**Finding the pressure at which TaVO5 (I4mm) reaches a target volume per atom**

This section determines which pressure brings the volume per atom of TaVO5 (I4mm) to 16.565 Å³ within 0.070 Å³, using rev-vdW-DF2 in CP2K 2026.2. Calculations are available only at 0, 4, 8 and 12 GPa.

A first calculation at 0 GPa yields 17.008 Å³. It is known that pressure lowers the volume per atom. Given a result that is too high, the search continued with 8 GPa, which gave 16.063 Å³. A linear estimate from the last two runs places the target near 3.8 GPa. The closest setting that can be used is 4 GPa, and it yields 16.528 Å³. The result is close enough to 16.565 Å³ to lie within the tolerance, so the search stops here.